At which biaxial strain in the (11-20) plane does the mean nearest-neighbour distance of In7As6P (R3) reach 2.59 Å, within 0.01 Å? We answer this with PBEsol calculations in the unnamed code. Only a fixed set of settings can be used. These are -1.5, 0, +1.5 and +3 %.

Our first calculation is at 0 %. It yields 2.61 Å.

The last run gives a value that is too high. The next setting follows from the fact that stretching a crystal usually moves its atoms apart. It is −1.5 %, and it gives 2.59 Å.

That is within the tolerance, so the search stops here.